To find which of 15 crystals that contain beryllium has a minimum direct gap of 2.986 eV within 0.100 eV, candidates are calculated singly with r2SCAN in VASP 6.6.1. Structures used here come from an earlier relaxation with PBEsol. Below, each candidate is listed with its known mean atomic mass.

```
candidate,structure,mean atomic mass (u)
Be4TeO7,F-43m,23
LiBeAgS2,I-4m2,38
Be2Cd5S7,R3m,57
BeCdSeS,R3m,58
BeSe,zinc blende,44
BeO,wurtzite,13
Zn2Be3Cd2S7,R3m,43
Be3Cd3SeS5,P3m1,50
MgZn2BeS4,R3m,37
Be3CdTe3Se,Pmm2,75
ZnBeS2,P-6m2,35
BeCd4Te3Se2,Imm2,100
ZnBe3O4,Amm2,20
BaBeSe2,P3m1,76
BaBeTe2,P3m1,100
```

Among crystals that contain beryllium, a higher mean atomic mass has mostly gone with a smaller minimum direct gap in earlier results. The search uses this to pick the next candidate.

For ZnBe3O4, the first candidate, the minimum direct gap comes out as 4.231 eV.

Too high, so the search moves to a higher mean atomic mass. LiBeAgS2, with 38 u, gives 2.962 eV.

The crystal matches the target of 2.986 eV. The search ends after two runs.